**Target band gap: candidates among crystals that contain tin**

Which of 11 crystals that contain tin has a band gap of 2.3 eV, within 0.1 eV? We calculate the band gap one candidate at a time with SCAN in GPAW. All crystals entered the calculations in structures previously relaxed with PBEsol. The mean atomic masses of the candidates, known in advance, are:

```
candidate      structure  mean atomic mass (u)
Cu2ZnSnS4         Pmn2_1                    55
HfSn2O6           I4/mmm                    57
Hf3SnO8            P-4m2                    65
Si2GeSnSe8            P2                    73
ZrNiSn      half-Heusler                    90
SnO2                Imma                    50
Si2GeSnO8             P2                    31
BaSrTiSnO6           I-4                    49
Ba2TiSnO6         P4/mmm                    54
SiGeSn2O8             C2                    39
Cu2ZnSnS4          I-42m                    55
```

For crystals that contain tin, earlier results link a higher mean atomic mass to a smaller band gap in most cases. Candidates are picked with this in mind. Starting with Cu2ZnSnS4 (Pmn2_1), we obtain 0.3 eV. To raise the value, the next candidate has a lower mean atomic mass. This is Si2GeSnO8 at 31 u, giving 3.6 eV. A straight line through the last two results puts the target at a mean atomic mass of about 40 u. Of the remaining candidates, SiGeSn2O8 comes nearest (39 u), and it gives 3.2 eV. The result exceeds the target. We move to a higher mean atomic mass and take BaSrTiSnO6 (49 u), which yields 3.6 eV. BaSrTiSnO6 did not follow the expected trend: its result lies further from the target. Other factors besides the mean atomic mass matter, and the search continues. Since the value is above the target, we turn to Ba2TiSnO6, with a higher mean atomic mass of 54 u. It returns 2.3 eV. This crystal falls within the tolerance and is therefore the match. The search took five runs.